# The biaxial strain in the (100) plane needed for a given volume per atom of ZrPdS4 (P2/m)

To find the biaxial strain in the (100) plane at which ZrPdS4 (P2/m) has a volume per atom of 20.3 Å³ within 0.1 Å³, runs at several settings are calculated with r2SCAN+rVV10 in the unnamed plane-wave code. Calculations are available only at -1.2, 0, +1.2 and +2.4 %.

The calculation at 0 %, the first in the series, gives 20.6 Å³.

So far the value is too high. It is known that stretching a crystal usually gives it more volume, and this points to -1.2 % as the next setting. The calculation there gives 20.3 Å³.

The result is within the tolerance, and with that the search is complete after two runs.